### Search among crystals of space group P3m1 for a chosen band gap

This section describes a search among 12 crystals of space group P3m1 for a band gap of 0.46 eV, within a tolerance of 0.10 eV. Each candidate was calculated in turn with HSE06 as implemented in VASP. Earlier calculations give the formation energy of every candidate. These values are collected in the table below.

| candidate | formation energy (eV/atom) |
|---|---|
| AlGaAg2S4 | -0.64 |
| MgZn2Te3 | -0.74 |
| YBiO3 | -2.38 |
| Zn3HgS4 | -0.73 |
| Ga8Sb7P | -0.25 |
| In2SbAs | -0.26 |
| MgCd2Te3 | -0.73 |
| GaBN2 | -0.52 |
| MgHgS2 | -0.87 |
| AlAgS2 | -0.81 |
| MgZnS2 | -1.23 |
| MgHg2Te3 | -0.52 |

The choice is guided by earlier results for crystals of space group P3m1: those with a higher formation energy mostly have a smaller band gap.

1. A first calculation for AlGaAg2S4 gives 1.96 eV.
2. Too high a value calls for a higher formation energy. The next candidate is Ga8Sb7P, at -0.25 eV/atom, and it gives 0.45 eV.

The value for Ga8Sb7P, 0.45 eV, lies within the tolerance of the target, so the search stops here after two runs.